We sought the strain along [111] under uniaxial stress at which the longitudinal speed of sound of Ge (diamond) reaches 4.92 km/s, within 0.01 km/s, using PBEsol calculations in Quantum ESPRESSO 7.5. Runs are available at -1.6, -0.8, 0, +0.8 and +1.6 % and at no other settings.

We began at 0 %, which yields 5.00 km/s. Since the first value is above the target and its dependence on the setting is not yet known, a second run at +0.8 % was made. The result is 4.96 km/s. The last two values, joined by a straight line, point to about +1.60 %. Since +1.6 % is the closest available setting, it was used next and gives 4.93 km/s. With the target of 4.92 km/s now matched within the tolerance, the search ends after three runs.

The runs discussed in this section are tabulated below in order of execution.

```
strain (%)  longitudinal speed of sound (km/s)
0                                         5.00
0.8                                       4.96
1.6                                       4.93
```